**Finding the biaxial strain in the (100) plane that gives MnFeNiPt (Pmmm) a chosen density**

At what biaxial strain in the (100) plane does the density of MnFeNiPt (Pmmm) come to 12.646 g/cm³, give or take 0.020 g/cm³? This search answers the question with PBEsol calculations run in VASP 6.6.1. Runs are available at -1, 0, +1 and +2 % and at no other settings.

We begin at 0 % and obtain 12.528 g/cm³.

The value obtained so far is too low. Since stretching a crystal usually lowers its density, the next run uses -1 %, which gives 12.643 g/cm³. With 12.643 g/cm³ at -1 %, the target is met, and the search ends after two runs.